**Tuning the minimum direct gap of ZnO (zinc blende) by shear strain between [001] and [110]**

At which shear strain between [001] and [110] does the minimum direct gap of ZnO (zinc blende) reach 1.319 eV, within 0.007 eV? We answer this with PBE+D4+U calculations in VASP 6.6.1. We can only run the calculations at 0, +1.8, +3.6 and +5.4 %.

At +5.4 %, the first result is 1.300 eV.

The value from the first run, made at the extreme setting, is too low. With only one direction left, we take +1.8 % next. The result is 1.368 eV.

From the last two runs, a linear estimate points to +4.4 %. Rounding to the nearest available setting, we run at +3.6 % and obtain 1.336 eV.

Between the neighbouring settings +3.6 % and +5.4 % lies the target of 1.319 eV, and neither result is within the tolerance. The nearest is +3.6 %, at 1.336 eV. Linear interpolation between the two results places the target at roughly +4.5 %.